**Which of the crystals of space group Pm-3m that contain nitrogen has the wanted shear modulus**

This search runs through 10 crystals of space group Pm-3m that contain nitrogen, one calculation at a time, until one has a shear modulus of 174.76 GPa, within 7.00 GPa. All calculations use PBEsol in the unnamed plane-wave code. Earlier calculations already provide the formation energy of each candidate, as listed below.

| candidate | formation energy (eV/atom) |
|---|---|
| Ti3NbN4 | -1.73 |
| Ca3GeN | -0.80 |
| Th3YN4 | -1.71 |
| ZrV3N4 | -1.22 |
| GaCu3N | 0.27 |
| Ti3CdN | -0.93 |
| Sc3NbN4 | -1.93 |
| Nb4CN3 | -1.03 |
| HfTi3CN3 | -1.68 |
| Zr4As3N | -0.97 |

Previous results for crystals of space group Pm-3m that contain nitrogen point to a pattern. Those with a higher formation energy tend to have a lower shear modulus, and this pattern steers the search.

For Ti3NbN4, tried first, the shear modulus is 204.86 GPa.

The last result lies above the target, which calls for a higher formation energy. The candidate ZrV3N4, at -1.22 eV/atom, yields 173.32 GPa.

The target of 174.76 GPa has now been reached closely enough, and this crystal ends the search after two runs.